## Selecting among crystals that contain tantalum by volume per atom

The goal is a volume per atom of 12.16 Å³, within 0.30 Å³, and the candidates are 12 crystals that contain tantalum. Calculations with PBE in CP2K 2026.2 are done for one candidate at a time.

Below is a table of the candidates and their known mean atomic mass.

```
candidate           mean atomic mass (u)
Hf2TiTaNbC5 (Imm2)                  73.9
TaNbC2 (P-6)                        74.5
Ta5NbC6 (P-6)                       89.1
LiTa2CuO6 (R3)                      52.8
HfTaSi2 (Immm)                     103.9
TaNbTe5 (Pm)                       130.3
TaNb2N3 (Cm)                        68.1
TaCrWC (P-6m2)                     107.2
TiTa2WSi4 (Pmm2)                    88.2
YTaZnRe (F-43m)                    130.4
HfTa2W3C6 (Pm)                      97.0
TaCo2Ag (P4/mmm)                   101.7
```

For crystals that contain tantalum, earlier results indicate that the volume per atom is mostly larger where the mean atomic mass is higher. The choice of candidates follows this trend. A first calculation for TaNb2N3 gives a volume per atom of 10.90 Å³. This is too low, so the next candidate has a higher mean atomic mass: Hf2TiTaNbC5, whose mean atomic mass is 73.9 u. It gives 11.51 Å³. A linear estimate from the last two results places the target near a mean atomic mass of 80.1 u. The closest remaining candidate is TaNbC2 (74.5 u), which gives 12.21 Å³. The result lies within the tolerance, which makes this the crystal the search set out to find.